**Screening films that contain aluminium by ionisation energy**

The target is an ionisation energy of 7.105 eV with a tolerance of 0.080 eV, among 12 films that contain aluminium. Calculations use LDA in Quantum ESPRESSO, one candidate at a time.

The table lists the mean nearest-neighbour distance of each candidate, taken from earlier calculations.

\begin{tabular}{lrrr}
\hline
candidate & crystal structure & film & mean nearest-neighbour distance (Å) \\
\hline
AlGaO3(100) & C2/m & 11.5 Å & 1.829 \\
AlAs(10-10) & – & 14 Å, As at the surface & 2.412 \\
Al2Ga3P5(010) & Cm & 7.7 Å & 2.314 \\
AlGaInN3(001) & P2\_1 & 9.8 Å & 1.887 \\
GaAlP2(100) & P-4m2 & 17.3 Å & 2.329 \\
AlInCu2O4(010) & C2/m & 6.0 Å & 1.838 \\
Al4As3N(10-10) & – & 14 Å, N at the surface & 2.236 \\
Ga3AlN4(010) & Cm & 6.3 Å & 1.837 \\
AlGa3O6(100) & – & 12 Å, Al at the surface & 1.841 \\
Sc2AlN3(001) & Cmcm & 6.5 Å & 2.058 \\
Al2Ga5In3N10(11-20) & – & 8 Å, Al at the surface & 1.898 \\
Al4InSbAs4(010) & Imm2 & 4.1 Å & 2.430 \\
\hline
\end{tabular}

Earlier calculations on films that contain aluminium show mean nearest-neighbour distances and ionisation energies mostly moving in opposite directions: a larger mean nearest-neighbour distance tends to come with a lower ionisation energy. The search relies on this.

The search starts with AlInCu2O4(010), which yields 4.990 eV. Since the value falls short of the target, we pick AlGaO3(100), with a smaller mean nearest-neighbour distance of 1.829 Å. Its result is 7.059 eV. This crystal is the match, and the search concludes.